The task is to find, among 11 crystals of space group Cm, one with a band gap of 0.27 eV within 0.04 eV. Each candidate is calculated in turn with LDA in SIESTA 5.4.2. From earlier calculations, the candidates have the formation energies shown in the table.

```
candidate,formation energy (eV/atom)
Ga5As3P2,-0.352
InSbTeSe2,-0.325
AlBAs2,0.110
PtIrTe2S2,-0.344
Zn4TeS3,-0.609
Ga4In2As5P,-0.288
CrW3O12,-2.350
CdPbSe2,-0.553
CdCu2SnSe3S,-0.321
Ge4SnTe4Se,-0.183
GaIn3N4,-0.460
```

Among crystals of space group Cm, a higher formation energy has mostly gone with a smaller band gap in earlier results, so the search uses this as a guide.

Candidate one, PtIrTe2S2, has a band gap of 0.00 eV. Below the target: a lower formation energy is needed, and Zn4TeS3, at -0.609 eV/atom, gives 0.99 eV. Next comes GaIn3N4, whose formation energy of -0.460 eV/atom is nearest to -0.416 eV/atom, where a straight line through the last two results reaches the target. It gives 0.26 eV. Here the crystal meets the target of 0.27 eV, and no further candidates need checking.